For ZrTi3Si2Ge2 (Pmm2), the mean nearest-neighbour distance depends on the pressure. Runs with PBE in VASP find the pressure that gives 2.6254 Å, within 0.0020 Å. The available settings are 0, 4, 8, 12 and 16 GPa. No other setting can be run.

At 0 GPa, the first run gives 2.6446 Å.

Result so far: too high. From physics, pressure usually brings the atoms closer together. The search therefore continues with 4 GPa, which gives 2.6319 Å.

Right direction, too short a step. Next run further on, at 12 GPa: 2.6153 Å.

Drawing a straight line through the last two results points to about 7.1 GPa. The next run is at 8 GPa, the nearest possible. It gives 2.6262 Å.

This is within the tolerance. The search ends.